This search looks for a Debye temperature of 313.38 K, within 10.00 K, among 12 crystals that contain fluorine, calculating one candidate at a time with LDA in VASP. The mean nearest-neighbour distance of every candidate is known from earlier calculations:

| candidate | mean nearest-neighbour distance (Å) |
|---|---|
| Cs2NaBiF6 (Fm-3m) | 2.41 |
| PbClF (P4/nmm) | 2.67 |
| Cs2NaAlF6 (Fm-3m) | 2.11 |
| BaScO2F (P4/mmm) | 2.22 |
| NaSbF4 (R-3m) | 2.25 |
| Cs2NaScF6 (Fm-3m) | 2.24 |
| RbAgF3 (cubic perovskite) | 2.30 |
| LiBiF4 (R-3m) | 2.15 |
| NaF (rock salt) | 2.25 |
| LiF (rock salt) | 1.95 |
| AgBiF4 (R-3m) | 2.32 |
| BaClF (P4/nmm) | 2.78 |

In earlier results for crystals that contain fluorine, those with a larger mean nearest-neighbour distance mostly have a lower Debye temperature. The choice of candidate follows this trend. The first run, on BaClF, yields 255.83 K. This is too low, so the next candidate has a smaller mean nearest-neighbour distance: Cs2NaBiF6, at 2.41 Å. It gives 251.99 K. The value of Cs2NaBiF6 went the wrong way, so the mean nearest-neighbour distance does not settle the result on its own. The search continues. A smaller mean nearest-neighbour distance should raise the result, so AgBiF4 (2.32 Å) follows and gives 250.47 K. Against the rule of thumb, AgBiF4 lands further from the target. The mean nearest-neighbour distance alone does not decide the outcome, and the search continues. A smaller mean nearest-neighbour distance should raise the result, so Cs2NaScF6 (2.24 Å) follows and gives 314.21 K. That matches the target of 313.38 K, so this is the crystal sought. The search ends after four runs.